Which of 11 crystals that contain cadmium has a maximum zone-centre phonon frequency without LO shift of 577.45 cm⁻¹, within 20.00 cm⁻¹? The maximum zone-centre phonon frequency without LO shift is calculated with PET-OMAD-S in UPET 0.3.1, one candidate at a time. For every candidate, earlier calculations provide the mean nearest-neighbour distance, listed below.

```
candidate   structure  mean nearest-neighbour distance (Å)
HgCdSe2         P-4m2                                2.640
CdSn2Se2S        P3m1                                2.850
InCdSbS           R3m                                2.611
MgCd4SeS4       I-4m2                                2.514
CdSnF6            R-3                                2.013
BeCd2SeS2        P3m1                                2.331
Cd3AsP           Pmm2                                2.675
Cd3Sn3B2C2      P-6m2                                2.299
Cd2SbCl           R3m                                2.741
CdF2         P4_2/mnm                                2.222
LaCd4          I4/mmm                                2.918
```

Earlier results for crystals that contain cadmium show that those with a larger mean nearest-neighbour distance mostly have a lower maximum zone-centre phonon frequency without LO shift, which helps guide the choice.

For the first candidate, Cd3AsP, the calculated maximum zone-centre phonon frequency without LO shift is 236.13 cm⁻¹. The result is below the target. Moving to a smaller mean nearest-neighbour distance, we try CdSnF6 (2.013 Å), which gives 584.91 cm⁻¹. That matches 577.45 cm⁻¹ closely enough, so this crystal is the one.